The search here runs through 8 crystals that contain carbon, looking for an estimated Vickers hardness of 26.28 GPa within 0.50 GPa. Each candidate is calculated in turn with PET-MAD-S 1.6+D3(BJ), using UPET 0.3.1.

Earlier calculations already give the mean nearest-neighbour distance of each candidate, as the table shows.

<table>
<tr><th>candidate</th><th>structure</th><th>mean nearest-neighbour distance (Å)</th></tr>
<tr><td>SnC</td><td>zinc blende</td><td>2.18</td></tr>
<tr><td>GeC</td><td>wurtzite</td><td>1.97</td></tr>
<tr><td>SiC</td><td>zinc blende</td><td>1.88</td></tr>
<tr><td>Si2Ge2SnC</td><td>P3m1</td><td>2.18</td></tr>
<tr><td>GeC</td><td>P6_3mc</td><td>1.97</td></tr>
<tr><td>Si4GeC5</td><td>I-4m2</td><td>1.89</td></tr>
<tr><td>GeC</td><td>zinc blende</td><td>1.97</td></tr>
<tr><td>GeC</td><td>P3m1</td><td>1.97</td></tr>
</table>

Previous results offer a hint for crystals that contain carbon: where the mean nearest-neighbour distance is larger, the estimated Vickers hardness is mostly lower.

To begin, GeC (P3m1) is calculated. Its estimated Vickers hardness is 22.76 GPa.

To bring the value up, a crystal with a smaller mean nearest-neighbour distance is chosen: Si4GeC5, at 1.89 Å. It gives 26.14 GPa.

This crystal fits, and the search ends here.